# Finding the strain along [110] under uniaxial stress that gives Al3InN4 (Pm-3m) the wanted maximum zone-centre phonon frequency without LO shift

We want to find the strain along [110] under uniaxial stress at which Al3InN4 (Pm-3m) has a maximum zone-centre phonon frequency without LO shift of 747.94 cm⁻¹, within 3.00 cm⁻¹. The runs are done with PET-OMat-S in UPET. Keep in mind that calculations are available only at -3, -2, -1 and 0 %, so the answer has to be one of these settings.

At −3 %, the first calculation yields 785.77 cm⁻¹. Result of the first run, at an extreme setting: too high. Settings on one side are therefore excluded, and −1 % is run next. It gives 749.44 cm⁻¹. The target is met within the tolerance, and the search is complete.